### Progress on matching a set mean nearest-neighbour distance among crystals that contain gold

Which of 15 crystals that contain gold has a mean nearest-neighbour distance of 2.5402 Å, within 0.0200 Å? To answer this, we calculated the mean nearest-neighbour distance of the candidates one at a time, with PET-OMat-S in UPET 0.3.1.

For each candidate we already had the mean atomic mass, as shown in the following table.

```json
[
  {"candidate": "InAuPd2 (Heusler)", "mean atomic mass (u)": 131},
  {"candidate": "Co5AuSn6 (P-3m1)", "mean atomic mass (u)": 100},
  {"candidate": "In3Ni6CuAu2 (Pmm2)", "mean atomic mass (u)": 96},
  {"candidate": "NaAu (Fd-3m)", "mean atomic mass (u)": 110},
  {"candidate": "Mn2In8CuAu (P422)", "mean atomic mass (u)": 107},
  {"candidate": "Ni2CuAuSn2 (P-3m1)", "mean atomic mass (u)": 103},
  {"candidate": "AuPtGe8 (C222)", "mean atomic mass (u)": 97},
  {"candidate": "AgAuPt (C2/c)", "mean atomic mass (u)": 167},
  {"candidate": "V8Au (I4/mmm)", "mean atomic mass (u)": 67},
  {"candidate": "Au6TeC (P-6m2)", "mean atomic mass (u)": 165},
  {"candidate": "Au5PdSn2 (Pmm2)", "mean atomic mass (u)": 166},
  {"candidate": "SrAuSi3 (I4mm)", "mean atomic mass (u)": 74},
  {"candidate": "Au2O3 (Fdd2)", "mean atomic mass (u)": 88},
  {"candidate": "Au5Pd3 (I4/mmm)", "mean atomic mass (u)": 163},
  {"candidate": "AuRhSn2 (P-3m1)", "mean atomic mass (u)": 134}
]
```

For crystals that contain gold, previous results indicate that the mean nearest-neighbour distance tends to be larger where the mean atomic mass is higher, and the choice of the next candidate followed this trend.

The first candidate was Au2O3, whose mean nearest-neighbour distance came out as 2.0000 Å. With the value below the target, we moved to Au5PdSn2, whose mean atomic mass of 166 u is higher, and found 2.8843 Å. The last two results, joined by a straight line, suggest a mean atomic mass of about 136 u. The nearest remaining candidate is AuRhSn2 (134 u), for which we found 2.7356 Å. A straight line through the last two results puts the target at a mean atomic mass of about 92 u. Of the remaining candidates, In3Ni6CuAu2 comes nearest with 96 u, and it gave 2.5270 Å. This is the crystal that was sought, so the search ended here after four runs.